At what strain along [001] under uniaxial stress does the transverse strain of MgTa2O6 (P4_2/mnm) come to -0.5 %, within 0.1 %? Calculations with PBEsol in VASP 6.6.1 will settle this. The calculations are limited to a fixed set of settings, namely -1.6, -0.8, +0.8 and +1.6 %, and no values in between are available.

We begin at +0.8 % and obtain -0.2 %.

The value so far is too high. Since a crystal that is stretched in one direction usually shrinks across it, the next setting should lie on the side this indicates, and so we take +1.6 %, which gives -0.5 %. With this the target of -0.5 % is reached within the tolerance, and the search ends after two runs.